# Matching a wanted effective hole mass within crystals that contain tantalum

Which of 10 crystals that contain tantalum has an effective hole mass of 0.413 mₑ, within 0.070 mₑ? The effective hole mass is calculated with PBE in VASP, one candidate at a time. The minimum direct gap of each candidate is known from earlier calculations. The values are listed below.

```
candidate,structure,minimum direct gap (eV)
ScTaSn2O6,Amm2,2.6
LiTa2HO6,R3,3.6
ScTaO4,P2_1/c,3.7
TaAlSn2O6,P4/mmm,1.2
TaNbAg2O6,C2,1.5
Ba2LaTaO6,C2/m,3.7
Li3TaTe4O12,P1,3.2
Ta2PbAs2O9,I4/mmm,1.9
Sr2Ta2O7,Fd-3m,1.6
YTaPb2O6,Pmm2,2.6
```

The choice follows a trend seen in earlier results for crystals that contain tantalum. Those with a larger minimum direct gap mostly have a larger effective hole mass.

The search begins with TaNbAg2O6, which gives an effective hole mass of 1.424 mₑ. This lies above the target. We therefore try TaAlSn2O6, whose minimum direct gap is smaller, at 1.2 eV. Its result is 0.376 mₑ. The crystal matches the target within the tolerance. The search ends.